# NbRuO4 (Cmmm): strain along [100] under uniaxial stress required for a given volume per atom

The aim was to find the strain along [100] under uniaxial stress at which the volume per atom of NbRuO4 (Cmmm) reached 11.62 Å³, within 0.01 Å³. This was determined by calculations with MACE-MPA-0 in MACE. The runs were restricted to the following settings: -0.8, 0, +0.8 and +1.6 %.

A first calculation at +0.8 % yielded 11.71 Å³. It was known that stretching a crystal usually gives it more volume. As the value was too high, -0.8 % was chosen next, and it gave 11.62 Å³. The result lay within the tolerance around the target of 11.62 Å³, so no further run was made.